**Choice of pressure for a target lattice parameter c of Ti2InC (P6_3/mmc)**

Runs with PBEsol in the unnamed plane-wave code determine at which pressure the lattice parameter c of Ti2InC (P6_3/mmc) comes to 13.777 Å, within 0.020 Å. Only the settings 0, 2.5, 5, 7.5 and 10 GPa are accessible to the calculations.

The first run, at 0 GPa, gives 14.030 Å. Because pressure usually shortens the lattice parameters, a value that is too high points to the next setting, 5 GPa. It gives 13.854 Å. Fitting a straight line to the last two runs puts the target near 7.2 GPa. At 7.5 GPa, the nearest available setting, the result is 13.777 Å. This is within tolerance of the target, 13.777 Å, and the search ends after three runs.